Runs with SCAN in VASP are used to locate the strain along [100] under uniaxial stress at which the minimum direct gap of Ba2Sn3PbO9 (P4/mmm) equals 2.091 eV, within 0.009 eV. The crystal structures were relaxed beforehand with r2SCAN. Only the following settings are open for runs: 0, +1, +2 and +3 %.

The first calculation, at 0 %, yields 2.277 eV.

The starting setting was the end of the available range, and its value was too high. The search can move in one direction only. Next: +1 %, giving 2.216 eV.

A straight line through the last two runs reaches the target at about +3.0 %. Nearest available setting +3 %: 2.092 eV.

The target was 2.091 eV, and this result is within tolerance. Done.